Determination of the strain along [111] under uniaxial stress at which NaF (rock salt) attains a specified minimum direct gap

At which strain along [111] under uniaxial stress does the minimum direct gap of NaF (rock salt) come to 6.118 eV, to within 0.001 eV? This is answered here by PBE calculations using ABINIT. No settings other than -1, 0, +1 and +2 % are available for runs.

The initial run is carried out at 0 % and gives 6.115 eV. As the result is too low and a single run does not indicate the direction, a second calculation is performed at +1 %, yielding 6.077 eV. The change moved the value away from the target. A run on the other side, at -1 %, gives 6.118 eV. The target of 6.118 eV is thus reached within the tolerance, and the search ends here.